Target: a lattice parameter a of 2.9423 Å for B2AsN (P-4m2), within 0.0020 Å. Calculations with revTPSS in VASP search over pressure. Available settings for runs: 0, 3, 6 and 9 GPa, and none in between.

A first calculation at 0 GPa yields 2.9855 Å. So far the result is too high, and pressure usually shortens the lattice parameters. The search therefore moves to 6 GPa: 2.9552 Å. On a straight line through the last two points, the target lies at about 8.6 GPa. A run at the nearest setting, 9 GPa, gives 2.9411 Å. This is within tolerance of the target, 2.9423 Å, and the search ends after three runs.